We seek the biaxial strain in the (0001) plane at which ZrHfSeC (R3m) has an in-plane stress of -4.204 GPa, to within 0.700 GPa, and we use PBEsol in VASP to find it. Our calculations admit no settings other than -2.4, -1.2, +1.2 and +2.4 %.

We start the search at +2.4 %, which gives 7.080 GPa. So far the value is too high. Given that more stretching needs more tensile stress, the search turns to +1.2 %, where the calculation yields 3.644 GPa. Drawing a straight line through the last two results, we expect the target at about -1.5 %. The nearest setting we can use is -1.2 %, which yields -3.873 GPa. With this value inside the tolerance, the search stops. It takes three runs in all.

All runs from the preceding discussion appear in the table below in the order of their execution.

```
strain (%)	in-plane stress (GPa)
2.4	7.080
1.2	3.644
-1.2	-3.873
```